Matching a target transverse speed of sound within crystals that contain titanium

One at a time, candidates from 10 crystals that contain titanium are calculated with PBEsol in Quantum ESPRESSO, until one shows a transverse speed of sound of 6.152 km/s within 0.100 km/s. For each candidate, the volume per atom is already known from earlier calculations:

```
candidate,structure,volume per atom (Å³)
TiVRu2,Heusler,13.6
ZrTiC2,P4/mmm,11.4
Ti3TaC4,Pm-3m,10.2
Ti3NbC4,Pm-3m,10.2
Ti3AlN4,Pm-3m,9.1
TiRu4Si3,Im-3m,12.6
TiMo3,P4/mmm,15.2
TiRu6W,P4/mmm,13.9
TiIrAs,half-Heusler,16.9
TiGaNi2,Heusler,12.3
```

In earlier results for crystals that contain titanium, volume per atom and transverse speed of sound have mostly moved in opposite directions, a larger volume per atom going with a lower transverse speed of sound. This helps decide which candidate to try. The search starts with TiRu4Si3, whose transverse speed of sound comes out as 4.024 km/s. That is too low, so a crystal with a smaller volume per atom comes next: Ti3AlN4, whose volume per atom is 9.1 Å³. It gives 6.169 km/s. This is the crystal the search was looking for, found after two runs.